## Crystals of space group I-4 screened for a target band gap

Among 10 crystals of space group I-4, one with a band gap of 1.86 eV to within 0.07 eV was sought. Candidates were calculated one at a time with PBEsol in VASP 6.6.1. For reference, the table below lists the volume per atom of all candidates, taken from earlier calculations.

| candidate | volume per atom (Å³) |
|---|---|
| AlInCdTe4 | 32.89 |
| CaGaInTe4 | 32.04 |
| Cu2GeSnP4 | 19.53 |
| GaCu2BSe4 | 18.99 |
| Cu2ZnSnS4 | 19.44 |
| YV2GaO8 | 10.68 |
| KH2N | 19.21 |
| Zn2SiSnBi4 | 32.13 |
| YGa2InN4 | 13.75 |
| Ga4InSb4P | 27.61 |

Since, for crystals of space group I-4, a larger volume per atom has mostly been found together with a smaller band gap, this trend served as a guide for the choice. First in line is Zn2SiSnBi4, yielding 0.00 eV. Since the value is below the target, the next choice is YGa2InN4, whose volume per atom is smaller at 13.75 Å³. The result is 1.31 eV. Since the value falls short, a candidate with a smaller volume per atom comes next. That is YV2GaO8 (10.68 Å³), which gives 1.83 eV. This crystal is therefore the one sought, and the search ends here.